At what pressure does Al3InAs4 (P2/m) reach a lattice parameter c of 6.590 Å, within 0.010 Å? I addressed this with a series of rev-vdW-DF2 calculations in CP2K 2026.2. Calculations can be carried out only at the following settings: 0, 2.5, 5 and 7.5 GPa.

The initial calculation at 5 GPa resulted in 6.549 Å. The value obtained so far was too low. Since pressure usually shortens the lattice parameters, I chose 2.5 GPa as the next setting, which gave 6.616 Å. Neither 2.5 GPa nor 5 GPa brought the result within the tolerance, although these adjacent settings bracket the target of 6.590 Å. The best of the two is 2.5 GPa, at 6.616 Å. By linear interpolation, the target would be met at approximately 3.5 GPa.